# Adjusting strain along [110] under uniaxial stress to reach a chosen volume per atom in Zr3Hf2CN4 (I4mm)

Target: a volume per atom of 12.251 Å³ for Zr3Hf2CN4 (I4mm), within 0.020 Å³. To get there, the strain along [110] under uniaxial stress is changed and each run is calculated in VASP with PBE. The available settings are -1, 0, +1 and +2 %, and no others can be run.

Starting at 0 %, the calculation gives 12.133 Å³. So far the value is too low. Known from physics: stretching a crystal usually gives it more volume. Next run uses +2 % and gives 12.291 Å³.

Between 0 % and +2 % the value must cross the target. At +1 % the result is 12.212 Å³. Search ends without a match. +1 % and +2 % are adjacent settings, and 12.251 Å³ falls between their results. Neither is within the tolerance. The nearer one is +1 %, with 12.212 Å³. Linear interpolation puts the target at about +1.5 %.

Each run from the steps above appears here in sequence.

```
strain (%)  volume per atom (Å³)
0                         12.133
2                         12.291
1                         12.212
```